**Searching crystals that contain silver for a wanted effective hole mass**

Which of 15 crystals that contain silver has an effective hole mass of 1.114 mₑ, within 0.100 mₑ? We calculate the effective hole mass for one candidate at a time, with PBE in VASP. Here is the minimum direct gap of each candidate, as found in earlier calculations.

| candidate | minimum direct gap (eV) |
|---|---|
| Sr2GaAgO4 (P4/mmm) | 1.7 |
| Li4AgI5 (R-3m) | 2.9 |
| Al2CuAgS4 (I-4) | 1.6 |
| Ta2AgHO6 (R3) | 2.4 |
| Ag5PS4Cl2 (Amm2) | 1.6 |
| NaAg3I4 (P-43m) | 1.8 |
| Ag6BiSbSe6 (R3) | 1.2 |
| Li7AgO4 (P-43m) | 2.5 |
| ZrAg2WS6 (R3) | 0.6 |
| CsAgH4SO5 (Cm) | 3.3 |
| AgBiO2 (R-3m) | 2.0 |
| NaAg4I5 (C2/m) | 1.3 |
| LiAgCl2 (Pmn2_1) | 2.4 |
| ZnAg2SiS4 (I-42m) | 1.2 |
| AgReS4 (I4_1/amd) | 1.3 |

We can use a trend from earlier results: in crystals that contain silver, a larger minimum direct gap usually comes with a larger effective hole mass.

First comes Ta2AgHO6: 3.010 mₑ. Since the value is too high, the next candidate has a smaller minimum direct gap: ZnAg2SiS4 with 1.2 eV, giving 1.077 mₑ. This crystal meets the target within the tolerance, and the search ends after two runs.